Pressure and the band gap of ScInCdO4 (R3m)

This part of the data set records a search for the pressure that brings the band gap of ScInCdO4 (R3m) to 1.30 eV, to within 0.01 eV, using calculations with PBE in CP2K 2026.2. Calculations in this data set can be run only at 0, 3, 6 and 12 GPa, and no intermediate settings are available.

The initial run is made at 0 GPa and gives 1.18 eV.

The search began at one end of the settings, where the result turned out too low. Only one direction was left open after that, and the following run, at 6 GPa, gave 1.30 eV.

This meets the target of 1.30 eV within the tolerance, and the search stopped after two runs in total.